We're looking among 12 crystals of space group P4/mmm for one with a band gap of 1.446 eV, give or take 0.090 eV. Each candidate is calculated with LDA (VWN) in FLEUR MaX-R8.1, one after the other. We took the structures as relaxed with PBEsol and then ran the calculations on them. For each candidate the mean atomic mass is already available, as listed below.

| candidate | mean atomic mass (u) |
|---|---|
| NiW | 121.27 |
| BaSrBi6 | 184.85 |
| SrZrTeO2 | 67.69 |
| Cs2KTeH | 86.71 |
| CsTiICl2 | 75.72 |
| SrZrSeO2 | 57.96 |
| SrZrSO2 | 48.58 |
| Sc2BiBrO4 | 55.35 |
| YSc5N6 | 33.14 |
| K3I2Br | 75.17 |
| MgZnO2 | 30.42 |
| FePd3 | 93.78 |

Earlier results for crystals of space group P4/mmm show that those with a higher mean atomic mass mostly have a smaller band gap. That gives us a way to choose the next candidate. So we try SrZrSO2 first, and the band gap is 1.858 eV. We're over the target, so the next candidate should have a higher mean atomic mass. SrZrTeO2 has 67.69 u, and it comes out at 1.530 eV. That meets the target of 1.446 eV within the tolerance, so this crystal is the answer. The search took two runs.